We look among 12 crystals of space group I4/m for one with a formation energy of −0.447 eV/atom, within 0.100 eV/atom. The formation energy is calculated with r2SCAN in the unnamed code, one candidate after another. The table below gives the mean atomic mass of each candidate, which is known beforehand.

| candidate | mean atomic mass (u) |
|---|---|
| CrNi4 | 57 |
| Sr2ZrTiO6 | 41 |
| Sr2HfPbO6 | 66 |
| Sn4S5 | 71 |
| Ca2ZrSnO6 | 39 |
| Ta8Ni3Pt | 152 |
| VO2 | 28 |
| Cu4Mo | 70 |
| Sr2ZrPbO6 | 57 |
| Co4W | 84 |
| Sr2TiPbO6 | 53 |
| Cu4W | 88 |

Among crystals of space group I4/m, a higher mean atomic mass mostly goes with a higher formation energy, as earlier results show. This tells us which candidates to try first. For Sr2ZrTiO6, the first candidate, the calculation yields −3.514 eV/atom. This is too low, so the next candidate should have a higher mean atomic mass. We take Cu4W, with a mean atomic mass of 88 u, and obtain 0.401 eV/atom. Drawing a straight line through the last two results, we expect the target near a mean atomic mass of 78 u. The closest remaining candidate is Co4W (84 u), which yields 0.112 eV/atom. Too high. Following the rule of thumb, we move to a lower mean atomic mass and calculate Sn4S5 (71 u), which gives −0.405 eV/atom. This value lies within the tolerance of the target, so this crystal is the one we were looking for.